# Pressure required for a target mean nearest-neighbour distance in CdO (rock salt)

For CdO (rock salt), runs with PBEsol in VASP were used to locate the pressure that gives a mean nearest-neighbour distance of 2.354 Å ± 0.002 Å. Calculations are available only at the following settings: 0, 2, 4, 6 and 8 GPa.

The run at 4 GPa, the first of the series, gives 2.333 Å.

As pressure usually brings the atoms closer together, and the value obtained so far was too low, the search continued with 2 GPa. The result was 2.343 Å.

A linear estimate from the last two results places the target near −0.2 GPa. The closest setting, 0 GPa, gives 2.354 Å.

With this result the target of 2.354 Å is met within the tolerance, and the search ends.